## Target volume per atom for Sc2Fe17C3 (R-3m) and the strain along [0001] under uniaxial stress that yields it

Target: a volume per atom of 11.42 Å³ for Sc2Fe17C3 (R-3m), within 0.02 Å³. The strain along [0001] under uniaxial stress is varied. Runs use SevenNet-l3i5 in SevenNet. Runs are available only at -1.2, 0, +1.2 and +2.4 %.

Starting at 0 % gives 11.67 Å³. The value so far is too high. Since stretching a crystal usually gives it more volume, the next setting is -1.2 %. It gives 11.41 Å³. That is close enough to 11.42 Å³. Search done after two runs. Exactly 11.42 Å³ would lie at about -1.15 %, interpolated between runs.